This section concerns the pressure needed for the mean nearest-neighbour distance of Rh (fcc) to reach 2.6398 Å, within a tolerance of 0.0020 Å. I ran PBEsol calculations in the unnamed plane-wave code at successive settings. Calculations can be carried out only at the following settings: 0, 4, 8 and 12 GPa.

I started the search at 0 GPa, which gave 2.6728 Å. It is known that pressure usually brings the atoms closer together. As my value so far was too high, I moved to 4 GPa, where the calculation gave 2.6612 Å. A linear estimate from the last two runs places the target near 11.4 GPa. I therefore ran at 12 GPa, the closest setting available, and obtained 2.6401 Å. With this value inside the tolerance, I stopped the search after three runs in total.